**Share of Ti replaced by W and the lattice parameter c of TiCu (P4/nmm): locating a target value**

Find the share of Ti replaced by W for which the lattice parameter c of TiCu (P4/nmm) equals 5.579 Å, within 0.020 Å. The calculations use PET-MAD-S 1.6 and run in UPET. A calculation is possible at 0, 25, 50, 75 and 100 %, but at no other setting.

We start at 100 %. The result is 5.525 Å. Since the first run sits at the end of the range and gives a value that is too low, only one direction is open. We try 50 %. This gives 5.692 Å. A linear estimate from the last two runs gives about 84 %. The nearest available setting is 75 %. There we get 5.575 Å. That is within the tolerance, and no further run is needed.